**The bulk modulus of crystals that contain titanium and the search for a prescribed value**

A bulk modulus of 185 GPa, within 7 GPa, is to be found among 11 crystals that contain titanium. Calculations with PET-MAD-S 1.6+D3(BJ) in UPET are carried out for one candidate at a time.

The table below lists the formation energy of the candidates, as obtained in earlier calculations.

```
candidate    structure  formation energy (eV/atom)
Zr3TiSe4S4        P3m1                      -1.644
TiCdCl6             C2                      -1.693
HfTiCl8             P2                      -2.018
TiMo3Se2S6          Cm                      -1.071
Ti2PdPtSiGe      P-4m2                      -0.825
ZrTiPt2Si2      Pmn2_1                      -1.173
TiPtS4            P2/m                      -0.986
TiPtSe2S2           Cm                      -0.909
HfTi2Si3C6          Cm                      -0.203
TiAsCl            P3m1                      -1.126
TiSn4S10          C2/m                      -0.783
```

The selection makes use of the observation, from earlier results for crystals that contain titanium, that a higher formation energy is mostly accompanied by a higher bulk modulus. The calculation is first performed for TiPtS4, yielding a bulk modulus of 39 GPa. To raise the result, a crystal with a higher formation energy is required, and HfTi2Si3C6, with -0.203 eV/atom, is selected. It gives 188 GPa. With this, the crystal that was sought has been found.